### Screening crystals that contain iron for a given longitudinal speed of sound

The task is to find, among 13 crystals that contain iron, one with a longitudinal speed of sound within 0.060 km/s of 4.231 km/s. Each candidate requires a separate EAM calculation in LAMMPS 22 Jul 2025. The table lists the volume per atom of each candidate as obtained in earlier calculations.

| candidate | structure | volume per atom (Å³) |
|---|---|---|
| Fe4Ni5Pt | P2/m | 11.32 |
| Fe3CoPt3 | Cm | 12.43 |
| Fe2CoNi2 | I4/mmm | 11.24 |
| FeCo2Pd | P4/mmm | 12.37 |
| Fe2Ni3Au3 | P-4m2 | 13.40 |
| Fe3Co2Pt7 | P-4m2 | 13.23 |
| FeCo2Pt | P4/mmm | 11.87 |
| FeCo3Ni3Pd | P-4m2 | 11.65 |
| Fe2Co5NiPt8 | I-42m | 12.83 |
| FeCo2Pd | P2/m | 12.35 |
| Fe2NiPt | I4/mmm | 11.78 |
| Fe2CoNi2Pt3 | Cmmm | 12.21 |
| Fe6CoNi2Pd2Pt | Cm | 12.24 |

The choice is guided by earlier results for crystals that contain iron, in which a larger volume per atom was mostly accompanied by a lower longitudinal speed of sound.

Calculation begins with Fe3CoPt3, which gives 3.621 km/s.

Too low. Next: FeCo3Ni3Pd, with a smaller volume per atom (11.65 Å³). Result: 5.103 km/s.

From a straight line through the two latest results, the volume per atom sought is about 12.11 Å³, so Fe2CoNi2Pt3, whose volume per atom of 12.21 Å³ is nearest among those remaining, is calculated next. It gives 4.202 km/s.

The tolerance is met, and this crystal is the one looked for. The search took three runs.